For SnS2 (CdI2 type), the pressure is sought at which the minimum direct gap equals 1.609 eV to within 0.008 eV. The calculations use PBE+D3(BJ) in Quantum ESPRESSO 7.5. Runs may be made at 0, 0.5, 1 and 1.5 GPa. No other settings are possible.

Starting at 0 GPa, the result is 1.674 eV.

Since the first run was made at an extreme setting and returned a value that was too high, the search can continue in one direction only. The next run used 1 GPa and gave 1.587 eV.

Since the results at 0 GPa and 1 GPa bracket the target, 0.5 GPa is taken next. The result is 1.627 eV.

Result: no setting found. The target (1.609 eV) lies between the values from 0.5 GPa and 1 GPa, two neighbouring settings, and both miss the tolerance. The closest value is 1.627 eV, from 0.5 GPa. A linear estimate between them gives about 0.72 GPa.